Task: find the pressure at which the mean nearest-neighbour distance of AlGaBN3 (P3m1) reached 1.7120 Å, within 0.0010 Å. Calculations were run with r2SCAN in the unnamed plane-wave code. Runs were possible only at 0, 3, 6, 9 and 12 GPa.

Run 1 was made at 3 GPa and gave 1.7261 Å.

Result too high. Because pressure usually brings the atoms closer together, the search moved to 6 GPa, which returned 1.7200 Å.

The last two results, joined by a straight line, put the target near 9.9 GPa. The next run was at 9 GPa, the closest available, and gave 1.7142 Å.

The last step went the right way but not far enough, so the next run was at 12 GPa, further on. It gave 1.7086 Å.

No setting met the target of 1.7120 Å. The neighbouring settings 9 GPa and 12 GPa bracketed it, but neither result was within the tolerance. The closest was 9 GPa, with 1.7142 Å. A straight line between the two results reached the target at about 10.2 GPa.

The full list of runs, in order of execution, is given below.

\begin{tabular}{lr}
\hline
pressure (GPa) & mean nearest-neighbour distance (Å) \\
\hline
3 & 1.7261 \\
6 & 1.7200 \\
9 & 1.7142 \\
12 & 1.7086 \\
\hline
\end{tabular}